This search looks for the thickness of a film with (11-20) faces that brings the ionisation energy of Na4HgP2 (R-3m) to 3.947 eV within 0.004 eV. All runs use HSE06@PBE in GPAW. These results rest on structures relaxed earlier with PBEsol. At present, the calculations can be carried out at 5, 7.5, 9.9 and 12.4 Å only.

A first run at 7.5 Å comes out at 3.940 eV.
The result lies below the target. To find out which way to move, a second run is made at 5 Å, giving 3.338 eV.
The last change moved away from the target, and 12.4 Å, on the opposite side, gives 3.978 eV.
The results at 7.5 Å and 12.4 Å lie on either side of the target. A run at 9.9 Å, between them, gives 3.949 eV.
The search is complete after four runs, since the value meets the tolerance.

The table below lists every run described above, in the order in which it was made.

| thickness (Å) | ionisation energy (eV) |
|---|---|
| 7.5 | 3.940 |
| 5 | 3.338 |
| 12.4 | 3.978 |
| 9.9 | 3.949 |